The search covers 13 films that contain niobium, with the aim of finding a surface energy of 0.7 J/m² (tolerance 0.1 J/m²). Candidates were calculated one after another with MACE-MPA-0+D3(BJ) in MACE.

Values of the mean nearest-neighbour distance from earlier calculations are collected below for all candidates.

```
candidate         crystal structure    film  mean nearest-neighbour distance (Å)
NbSi2BiO8(100)                I-4m2   6.9 Å                                 1.74
LiNbO2(11-20)              P6_3/mmc   5.7 Å                                 2.01
TaNbP2(010)                      Pc  14.1 Å                                 2.46
NbN(110)                     I4_1md   9.3 Å                                 2.17
LaNbO4(010)                    C2/c  11.4 Å                                 1.97
YNbO4(001)                     P2_1  10.6 Å                                 2.03
NbGaO4(100)                    C2/m   6.0 Å                                 1.91
NbAlFe2(110)                Heusler   6.3 Å                                 2.49
NbP(110)                     I4_1md   4.7 Å                                 2.46
Li2NbSbO6(11-20)                R-3   7.7 Å                                 1.92
Li2TaNbO6(11-20)                R-3   7.8 Å                                 1.91
NbAlO4(010)                    Pnc2   4.6 Å                                 1.78
Li2NbBiO6(11-20)                R-3   5.2 Å                                 1.96
```

Earlier results for films that contain niobium show that those with a larger mean nearest-neighbour distance mostly have a higher surface energy. This trend guided the choice of candidates.

Starting with LiNbO2(11-20), the surface energy comes out as 2.0 J/m². Too high. Moving to a smaller mean nearest-neighbour distance, the next candidate is NbSi2BiO8(100) (1.74 Å), which yields 0.7 J/m². This crystal is the one sought, and the search ends after two runs.